The aim is to find the strain along [111] under uniaxial stress at which AlNi (CsCl type) has a density of 5.84 g/cm³ to within 0.01 g/cm³. Each run is a PBE calculation in VASP. No settings other than -1.5, 0, +1.5 and +3 % can be run.

The first run, at 0 %, gives 5.87 g/cm³. The search moves to +3 %, because the value is too high and stretching a crystal usually lowers its density. The result there is 5.77 g/cm³. A straight line through the last two results puts the target near +0.9 %. We run the nearest available setting, +1.5 %, and get 5.82 g/cm³. Neither 0 % nor +1.5 % gives a result within the tolerance, although the target of 5.84 g/cm³ lies between them and no setting exists in between. The best is +1.5 %, with 5.82 g/cm³. A straight line through both results meets the target at roughly +0.9 %.

All runs described above are listed below in the order they were made.

| strain (%) | density (g/cm³) |
|---|---|
| 0 | 5.87 |
| 3 | 5.77 |
| 1.5 | 5.82 |